The question was which of 13 films that contain titanium would reach a density of states near the Fermi level of 1.310 states/eV per atom, to within 0.030 states/eV per atom. To answer it, the density of states near the Fermi level was calculated for one candidate after another with PBEsol, using SIESTA 5.4.2.

The following table gives the mean nearest-neighbour distance of the candidates, which had been calculated earlier.

| candidate | crystal structure | film | mean nearest-neighbour distance (Å) |
|---|---|---|---|
| Ti2Al(11-20) | – | 9 Å, Al at the surface | 2.79 |
| TiNiSi2(001) | – | 10 Å, Ti at the surface | 2.35 |
| HfTiSi4(001) | – | 9 Å, Hf at the surface | 2.56 |
| LiTiO2(110) | P4/mmm | 8.4 Å | 1.98 |
| TiVCN(110) | P4/mmm | 6.2 Å | 2.02 |
| TiSi(010) | Cmmm | 6.2 Å | 2.62 |
| ZrTiSi2(100) | Pmn2_1 | 5.6 Å | 2.49 |
| Ti3CN2(001) | I4/mmm | 19.1 Å | 2.09 |
| Ti2In3N5(110) | – | 8 Å, Ti at the surface | 2.12 |
| Ti2CuRu(110) | P4/mmm | 4.3 Å | 2.48 |
| TiPtSi2(100) | Pmn2_1 | 8.0 Å | 2.50 |
| TiGaSb(100) | Fdd2 | 6.6 Å | 2.68 |
| Ti2ZnSi(110) | Pmmm | 9.0 Å | 2.62 |

Earlier results showed a trend for films that contain titanium: those with a larger mean nearest-neighbour distance mostly had a higher density of states near the Fermi level. This guided which candidate was tried. First, TiVCN(110) was calculated, giving a density of states near the Fermi level of 0.627 states/eV per atom. Because the result was too low, the search turned to a larger mean nearest-neighbour distance. TiSi(010), with a mean nearest-neighbour distance of 2.62 Å, gave 0.753 states/eV per atom. This was too low, so a crystal with a larger mean nearest-neighbour distance was chosen next: Ti2Al(11-20), whose mean nearest-neighbour distance was 2.79 Å. It gave 1.325 states/eV per atom. This was the crystal that was being looked for, so the search ended.